Goal: find the share of Br replaced by S that brings the distance to the site's neighbours of TiBr4 (C2/c) to 2.1942 Å, give or take 0.0006 Å. Method: PBE+D3(BJ), code: VASP. Calculations can be done at 0, 4.17, 6.25 and 12.5 %, and at no other setting.

Our first setting is 4.17 %. It gives 2.1954 Å. That is too high, and a single run does not tell us which way to go, so we make a second run at 12.5 %. It gives 2.1863 Å. With the target bracketed by the runs at 4.17 % and 12.5 %, 6.25 % is the natural next choice. It gives 2.1926 Å. Between the neighbouring settings 4.17 % and 6.25 % the result passes through 2.1942 Å, but neither run lands within the tolerance. The nearest is 4.17 % with 2.1954 Å. A straight line between the two results puts the crossing at about 5.1 %. No setting is found.